Here we search 16 crystals of four elements for one with a transverse speed of sound of 2.2 km/s, with a tolerance of 0.1 km/s. Each step is a SevenNet-l3i5 calculation in SevenNet for a single candidate.

The table below lists the volume per atom of each candidate, taken from earlier calculations.

| candidate | structure | volume per atom (Å³) |
|---|---|---|
| ZnCd5Te3Se3 | Cm | 31.96 |
| Sc3AlGa4O12 | R3 | 10.57 |
| LaInCu2O4 | C2/m | 16.23 |
| Sr2NiCuSb2 | P-6m2 | 25.84 |
| BaSrZnP2 | Cmc2_1 | 27.44 |
| SrRu2PbO6 | Pmn2_1 | 12.66 |
| HfTi2WO8 | Pmmm | 11.69 |
| ZrHf4CN4 | R3m | 11.98 |
| AlGaCu2O4 | P2/m | 10.76 |
| TaNb2Si9C12 | P31m | 11.35 |
| Zr2GeSnO8 | Immm | 12.26 |
| TiTaNbC3 | I4mm | 11.02 |
| Na3Co3GeO8 | P2/m | 10.51 |
| Y2ScInN4 | R-3m | 13.51 |
| TaNb2CN2 | Cm | 11.24 |
| Co2Ni2Cu3Pd | Pmm2 | 11.80 |

For crystals of four elements, earlier results suggest that a larger volume per atom usually goes with a lower transverse speed of sound. This helps us decide which candidate to try. The first candidate is ZnCd5Te3Se3, and its transverse speed of sound comes out as 1.5 km/s. Too low. The next candidate should have a smaller volume per atom, so we take BaSrZnP2, at 27.44 Å³, and get 2.1 km/s. This crystal matches the target closely enough, and the search is complete.